At which biaxial strain in the (001) plane does the minimum direct gap of HfSnO4 (Cmmm) reach 2.07 eV, within 0.01 eV? Answered by PBE calculations in VASP. Runs are possible only at 0, +1, +2 and +3 %.

The first setting, 0 %, gives 2.15 eV. Value too high at the extreme setting of the first run. That leaves settings on one side only. Next: +1 %, giving 2.07 eV. That meets the target of 2.07 eV within tolerance after two runs. Search complete.